## Tuning the volume per atom of Ga4SiPb (R3m) by strain along [0001] under uniaxial stress

Target: a volume per atom of 21.060 Å³ for Ga4SiPb (R3m), within 0.010 Å³. Variable: strain along [0001] under uniaxial stress. Method: PBEsol in SIESTA. The set of possible settings is fixed. It consists of -2, -1, 0, +1 and +2 %.

First run: +1 %, giving 21.156 Å³. Because stretching a crystal usually gives it more volume and the current value is too high, the next setting to try is 0 %. This yields 21.115 Å³.

The last two runs define a straight line. It hits the target near -1.3 %. The run at -1 %, the nearest setting, gives 21.053 Å³. This lies within the tolerance. The search ends.